We want to find the biaxial strain in the (001) plane at which ZnCdTeSe (Pmm2) has a volume per atom of 27.05 Å³, allowing 0.04 Å³ either way. Each run is a calculation with LDA in VASP. Runs are available at -2, -1, 0, +1 and +2 % and at no other settings.

The first run, at +2 %, gives 27.47 Å³. The value so far is too high. We know that stretching a crystal usually gives it more volume, so the next setting to try is +1 %. It gives 27.30 Å³. Since the last step helped but fell short, the next run is at 0 %, further along. It gives 27.12 Å³. We moved in the right direction, just not far enough. At -2 % we get 26.71 Å³. Since -2 % and 0 % bracket the target, the next run goes in between, at -1 %. The result is 26.92 Å³. No setting reaches the target within the tolerance. The target of 27.05 Å³ lies between the results for the neighbouring settings -1 % and 0 %, but neither result is close enough. The closest is 0 %, with 27.12 Å³. A straight line between the two results reaches the target at about -0.4 %.